We search among 12 crystals that contain sulfur for one with a minimum direct gap of 3.5 eV. A difference of 0.1 eV is allowed. Each candidate is calculated in turn with r2SCAN+D3(BJ)-ATM in the unnamed code.

The known values of the mean atomic mass are these:

```
candidate   structure  mean atomic mass (u)
CaBiS2F        P4/nmm                    66
Ga2In2Se3S       P3m1                    80
ZrPtS4           P2/m                    69
H4CSN2         Pmc2_1                    10
Ag3AsS4        Pmn2_1                    66
Mg2SeS          P-4m2                    40
ZrSn3S8          R-3m                    59
GaS          P6_3/mmc                    51
SiSeS            P3m1                    46
BaZnSO           Cmcm                    63
HfSn2Se3S3       P3m1                    83
GaS              R-3m                    51
```

Earlier results hold a useful hint for crystals that contain sulfur. Those with a higher mean atomic mass tend to have a smaller minimum direct gap. So the mean atomic mass guides the search.

The first candidate is CaBiS2F. Its minimum direct gap comes out as 1.0 eV. The value is below the target. Next comes H4CSN2, whose mean atomic mass is lower at 10 u. The result is 3.7 eV. This is too high. So we pick a crystal with a higher mean atomic mass: Mg2SeS, with 40 u. It gives 3.5 eV. So this is the crystal we were looking for.